Which of these 9 crystals of space group P-43m that contain phosphorus has a lattice parameter a of 6.1393 Å, give or take 0.0400 Å? We go through them one by one, computing the lattice parameter a with LAK in VASP 6.6.1.

For every candidate the mean atomic mass is already known, and here it is:

| candidate | mean atomic mass (u) |
|---|---|
| In4SbP3 | 84 |
| Al4AsP3 | 34 |
| GaIn3P4 | 67 |
| In4P3N | 71 |
| In4As3P | 89 |
| Al3BP4 | 27 |
| Ga3InP4 | 56 |
| Ga4Sb3P | 84 |
| AlB3P4 | 23 |

So, going by earlier results for crystals of space group P-43m that contain phosphorus, a higher mean atomic mass mostly means a larger lattice parameter a, and that is how the candidate is chosen.

The first calculation is for Al3BP4, and the result is 5.2760 Å. The value is too low. The next choice is therefore In4P3N, which has a higher mean atomic mass of 71 u, and its result is 5.7475 Å. Since that is too low, In4SbP3, with a higher mean atomic mass of 84 u, is next. Result: 6.1597 Å. So the search stops here, since this crystal is the one we were after, found after three runs.